The question here is which of 10 crystals of space group C2/m has a transverse speed of sound of 2.05 km/s, within 0.08 km/s. We calculate the transverse speed of sound for one candidate at a time with SevenNet-l3i5 in SevenNet.

For each candidate the mean atomic mass is already available:

\begin{tabular}{lr}
\hline
candidate & mean atomic mass (u) \\
\hline
LuY5Ta2O14 & 54.8 \\
Ca2ZrTiO6 & 31.5 \\
Fe2Ni5 & 57.9 \\
Sc2AlGa3N6 & 34.2 \\
IrGe & 132.4 \\
Hf3VO8 & 59.5 \\
AlInCu2O4 & 41.6 \\
CaCdF4 & 38.1 \\
Ta2As3 & 117.3 \\
ZrHfTi2N4 & 52.7 \\
\hline
\end{tabular}

Among crystals of space group C2/m, a higher mean atomic mass has mostly gone together with a lower transverse speed of sound in earlier results, which helps guide the choice here.

1. First up is IrGe, with a transverse speed of sound of 1.86 km/s.
2. Since that falls short, we go for a lower mean atomic mass. Hf3VO8, with a mean atomic mass of 59.5 u, gives 3.25 km/s.
3. Drawing a straight line through the last two points, the target should be near a mean atomic mass of 122.4 u. We take Ta2As3 (117.3 u), the nearest one left, and get 2.05 km/s.

This crystal meets the target of 2.05 km/s within the tolerance, and the search ends.